At which share of W replaced by Nb does the lattice parameter a of W2SeS3 (single layer) come to 3.306 Å, to within 0.008 Å? This is answered here by PBE calculations using CP2K 2026.2. Calculations are available only at the settings 0, 25, 50, 75 and 100 %.

Starting at 25 %, the calculation yields 3.271 Å. The value is below the target, and the direction of change is not yet known, so 75 % is tried next. It gives 3.356 Å. On a straight line through the last two results the target lies near 46 %. This is approximated by 50 %, which gives 3.309 Å. The result agrees with the target, 3.306 Å, to within the tolerance. The search is therefore stopped.